Screening crystals that contain tellurium by effective hole mass

The task: find one of 9 crystals that contain tellurium whose effective hole mass is 0.309 mₑ, within 0.005 mₑ. We calculate candidates one by one with rev-vdW-DF2 in VASP 6.6.1. Before these calculations we relax all structures with PBEsol.

We already know the band gap of every candidate from earlier calculations. Here they are.

```
candidate    structure  band gap (eV)
Mg2ZnCdTe4          Pm           1.45
MgGa2Te2Se2         C2           1.44
ZnPbTe2            R3m           0.38
MgZn2CdTe4          Pm           0.99
Mg3CdTe4            Pm           1.80
MgGa2Te3Se          P1           1.49
Ge3TeSeS            Cm           0.32
MgGa2TeSe3          P1           1.61
MgGa2Te4           I-4           1.32
```

Among crystals that contain tellurium, a larger band gap mostly goes with a larger effective hole mass, as earlier results show. This guides our next pick.

Candidate one is Ge3TeSeS. The calculation gives 0.071 mₑ. The result lies below the target. The next candidate needs a larger band gap. We take MgGa2Te3Se (1.49 eV) and get 0.311 mₑ. This is the crystal we are looking for, so the search ends.